At what pressure does AlB2N3 (P6_3/mmc) attain a mean nearest-neighbour distance of 1.6051 Å, to within 0.0007 Å? Calculations with SevenNet-l3i5+D3(BJ) in SevenNet are used to answer this. Calculations are available only at the following settings: 0, 1.5, 3 and 6 GPa.

A first calculation is made at 0 GPa and returns 1.6070 Å.
The result up to this point is too high. Given that pressure usually brings the atoms closer together, the setting 3 GPa is examined next. It gives 1.5998 Å.
Since the target falls between the values obtained at 0 GPa and 3 GPa, an intermediate setting, 1.5 GPa, is chosen next. This yields 1.6036 Å.
The settings 0 GPa and 1.5 GPa are neighbours, and the target of 1.6051 Å lies between their results, but neither result is within the tolerance. The closer of the two is 1.5 GPa, with 1.6036 Å. A linear interpolation between them reaches the target at about 0.8 GPa.

The following table summarises all runs in the sequence in which they were performed.

```
pressure (GPa),mean nearest-neighbour distance (Å)
0,1.6070
3,1.5998
1.5,1.6036
```